Finding the biaxial strain in its plane that gives MoSeS (single layer) the wanted band gap

Using r2SCAN in VASP, I vary the biaxial strain in its plane until the band gap of MoSeS (single layer) is 1.01 eV to within 0.04 eV. For this, I am restricted to runs at -3, -1.5, 0, +1.5 and +3 %.

The first run, at -1.5 %, gives 1.74 eV. Too high. With a single point I cannot tell the direction, so I tried +1.5 % as well and got 1.32 eV. By a straight line through the last two results, the target lies at about +3.7 %. I ran the nearest setting, +3 %, and got 1.02 eV. Good enough: the result is within tolerance, and I made three runs in total.